The question is at which biaxial strain in the (0001) plane the band gap of Ca3LiMgB3N6 (R-3m) comes to 3.16 eV, within 0.01 eV. It is settled by HSE06 calculations run in Quantum ESPRESSO. Structures were relaxed beforehand with r2SCAN. Calculations are available at 0, +1.2, +2.4 and +3.6 % and at no other settings.

First run at 0 % gives 3.21 eV. Since the first run was at the end of the range and already came out too high, the search can move in one direction only. +2.4 % gives 3.11 eV. Drawing a straight line through the last two results puts the target near +1.2 %. Next run at +1.2 %, the nearest available, gives 3.16 eV. Target reached within the tolerance after three runs, so no further runs are needed.